Finding a crystal with a given shear modulus among crystals of space group I-4m2

Which of 14 crystals of space group I-4m2 has a shear modulus of 171.20 GPa, within 6.00 GPa? We calculate the shear modulus for one candidate at a time, with r2SCAN in the unnamed code. Earlier work gives us the mean nearest-neighbour distance for all candidates. The table collects them.

| candidate | mean nearest-neighbour distance (Å) |
|---|---|
| ZrHfTi2N4 | 2.18 |
| Sc2AsPO8 | 1.70 |
| HfNiRuSi2 | 2.43 |
| ZrHf2TiN4 | 2.23 |
| In2CuAsSe2 | 2.53 |
| TaNb2VC4 | 2.18 |
| HfPtRuSi2 | 2.46 |
| HfPdRuSi2 | 2.46 |
| Cd5Se2S3 | 2.58 |
| AlCuPt2 | 2.65 |
| TiPtRuSi2 | 2.45 |
| Ti2Mo2CN | 2.02 |
| In5Sb2P3 | 2.64 |
| TiSi2C3 | 1.92 |

Earlier data on crystals of space group I-4m2 show a trend. Those with a larger mean nearest-neighbour distance mostly have a lower shear modulus. We let this trend guide the search. The first candidate is TaNb2VC4. Its shear modulus comes out as 215.92 GPa. This is too high. So we pick a crystal with a larger mean nearest-neighbour distance: HfNiRuSi2, with 2.43 Å. It gives 100.15 GPa. We draw a straight line through the last two points. It predicts the target near a mean nearest-neighbour distance of 2.28 Å. The closest remaining candidate is ZrHf2TiN4 (2.23 Å). Its result is 171.00 GPa. That matches the target of 171.20 GPa, and we stop here after three runs.